Required thickness of a film with (11-20) faces for a given minimum direct gap of Mg2CdHgTe4 (P3m1)

The question is at which thickness of a film with (11-20) faces the minimum direct gap of Mg2CdHgTe4 (P3m1) reaches 2.122 eV, within 0.040 eV. I answer it with HSE06 calculations in the unnamed code. My runs are limited to 4.6, 6.9, 9.2 and 11.4 Å.

The first run, at 9.2 Å, gives 2.355 eV.

This is above the target, but one run alone does not show the trend. The second run, at 6.9 Å, gives 2.552 eV.

The change went the wrong way, so the next setting is 11.4 Å, on the opposite side. It yields 2.128 eV.

That meets the target within tolerance. I ended the search after three runs.